Calculations with r2SCAN, carried out in VASP, are used to find the biaxial strain in the (100) plane at which GaIn2SbAs2 (Cm) has a volume per atom of 28.2 Å³, to within 0.1 Å³. At settings other than -0.8, 0, +0.8 and +1.6 %, no runs could be done.

A first run is made at +0.8 %. It gives 28.9 Å³.

The current result is too high, and stretching a crystal usually gives it more volume. This fixes the side on which the next setting is chosen. At −0.8 % the calculation gives 28.2 Å³. With this value the tolerance is met, and the search is complete.